### Identifying a crystal of specified band gap among crystals that contain fluorine

The task is to identify which of 8 crystals that contain fluorine has a band gap of 3.408 eV, within 0.100 eV. The band gap is calculated with LDA in VASP, one candidate at a time. Prior to these calculations, all structures were relaxed with PBE+D3(BJ).

The candidates are listed below together with their mean atomic mass, which is known beforehand.

| candidate | structure | mean atomic mass (u) |
|---|---|---|
| CaBiS2F | P4/nmm | 66.44 |
| SrBiS2F | P4/nmm | 75.94 |
| AgF2 | Pbca | 48.62 |
| TiBr2F2 | Cmmm | 49.13 |
| TaSbF8 | P2/m | 45.47 |
| BaBiS2F | P4/nmm | 85.89 |
| SrCa2SnF8 | P4mm | 36.54 |
| CaSnF4 | P4/nmm | 39.13 |

Among crystals that contain fluorine, a higher mean atomic mass has in earlier results mostly gone with a smaller band gap, and the selection is guided accordingly.

SrCa2SnF8 is calculated first. Its band gap is 3.627 eV. As the result exceeds the target, the next candidate should have a higher mean atomic mass. CaSnF4, at 39.13 u, is chosen and yields 3.383 eV. It is thus the crystal that was sought, and the search ends here.